Our question: at what strain along [0001] under uniaxial stress does the density of HfB2 (P6/mmm) reach 11.479 g/cm³, within 0.020 g/cm³? We answer it with PBEsol calculations in VASP 6.6.1. The answer must come from the settings we can actually run. Those are -3, -1.5, 0, +1.5 and +3 %, and only those.

We begin with a run at 0 %. It returns 11.383 g/cm³.

Physics tells us that stretching a crystal usually lowers its density. The value is too low, so we step to -3 %. The result is 11.588 g/cm³.

A linear estimate from the last two runs puts the target near -1.4 %. We take the closest setting we have, -1.5 %. The result is 11.487 g/cm³.

This is close enough to the target of 11.479 g/cm³. We stop here.